Which of 14 crystals of space group P-3m1 has a maximum zone-centre phonon frequency without LO shift of 388 cm⁻¹, within 20 cm⁻¹? To find out, the maximum zone-centre phonon frequency without LO shift is calculated for one candidate at a time with SevenNet-l3i5+D3(BJ) in SevenNet 0.13.0. Earlier calculations give the volume per atom of each candidate, and these values are listed in the table below.

| candidate | volume per atom (Å³) |
|---|---|
| Li2SnN2 | 10.0 |
| YScF6 | 13.5 |
| ZrHfS4 | 21.8 |
| ScGaCu2O4 | 11.9 |
| LaScF6 | 14.8 |
| Mg2GeO4 | 11.1 |
| Ca2Al2Se5 | 25.5 |
| LuScF6 | 12.9 |
| Rb2PtGe2 | 40.3 |
| ScAlCu2O4 | 11.3 |
| CeCuSiH | 14.9 |
| ScInCu2O4 | 13.3 |
| ZnAl2SnO6 | 11.2 |
| Zn2Al2Se5 | 22.2 |

The choice of candidates is guided by what earlier results show for crystals of space group P-3m1, namely that those with a larger volume per atom mostly have a lower maximum zone-centre phonon frequency without LO shift. The first candidate is YScF6, and its maximum zone-centre phonon frequency without LO shift comes out as 592 cm⁻¹. That result is too high, so a crystal with a larger volume per atom comes next: Zn2Al2Se5, whose volume per atom is 22.2 Å³. It gives 456 cm⁻¹. Drawing a straight line through the two latest results, we expect the target near a volume per atom of 26.5 Å³. The closest remaining candidate is Ca2Al2Se5 (25.5 Å³), which yields 479 cm⁻¹. Ca2Al2Se5 brings the value further from the target, contrary to the guide. The volume per atom is therefore not all that counts, and the search continues. Being above the target, the result points toward a larger volume per atom, so we calculate Rb2PtGe2 (40.3 Å³) and find 387 cm⁻¹. Because this result meets the target of 388 cm⁻¹ within the tolerance, this crystal is the one the search was after.